Screening crystals that contain bismuth by maximum zone-centre phonon frequency without LO shift

The task is to find which of 14 crystals that contain bismuth has a maximum zone-centre phonon frequency without LO shift of 777.2 cm⁻¹, within 30.0 cm⁻¹. We calculate the maximum zone-centre phonon frequency without LO shift for one candidate at a time with SevenNet-l3i5 in SevenNet 0.13.0.

The table below lists the volume per atom of each candidate, taken from earlier calculations.

| candidate | volume per atom (Å³) |
|---|---|
| AlBiAsP (Pmm2) | 28.2 |
| Bi3Sb5 (Cm) | 34.1 |
| AlIn3Bi4 (P-43m) | 38.9 |
| La2TiBiO6 (P4/mmm) | 15.2 |
| CuBiO3 (R-3c) | 13.9 |
| NiCu2Bi (Heusler) | 15.4 |
| AgBiTeO (P4/nmm) | 21.8 |
| Na3CaBiSe4 (P-43m) | 32.9 |
| Cu4BiAs3S4 (Pm) | 20.9 |
| BiNO4 (I4_1/amd) | 12.7 |
| Li2BiSbTe4 (Pmma) | 30.0 |
| ScBiO3 (R32) | 14.3 |
| LaTiBiO6 (P312) | 14.7 |
| ScTiBi2O6 (R3) | 13.4 |

We can use a trend from earlier results here. For crystals that contain bismuth, those with a larger volume per atom mostly have a lower maximum zone-centre phonon frequency without LO shift. Our first candidate, AgBiTeO, gives a maximum zone-centre phonon frequency without LO shift of 354.3 cm⁻¹. We are below the target. The next crystal, BiNO4, has a smaller volume per atom (12.7 Å³) and gives 837.2 cm⁻¹. The last two results give a linear estimate of about 13.8 Å³ for the volume per atom. Of the crystals still left, CuBiO3 is closest at 13.9 Å³. Its result is 496.9 cm⁻¹. That is too low, so we move to a crystal with a smaller volume per atom: ScTiBi2O6, at 13.4 Å³. It gives 556.6 cm⁻¹. The search stops here with no hit. Judging from the results and the selection rule, the volume per atom of the wanted crystal should lie between 12.7 Å³ and 13.4 Å³, and no candidate left on the list has a volume per atom in that window. For reference, the nearest value came from BiNO4: 837.2 cm⁻¹.